Finding the biaxial strain in the (001) plane at which GeO2 (rutile) reaches a given Young's modulus

Using Quantum ESPRESSO 7.5 and PBEsol, we sought the biaxial strain in the (001) plane at which the Young's modulus of GeO2 (rutile) comes to 329 GPa, with a tolerance of 1 GPa. Runs are available only at -0.5, 0, +0.5 and +1 %.

Starting at 0 %, we obtain 333 GPa. This exceeds the target, but a single run cannot show the direction. At +0.5 %, the second run yields 329 GPa. This lies close enough to the target of 329 GPa, and the search is complete after two runs.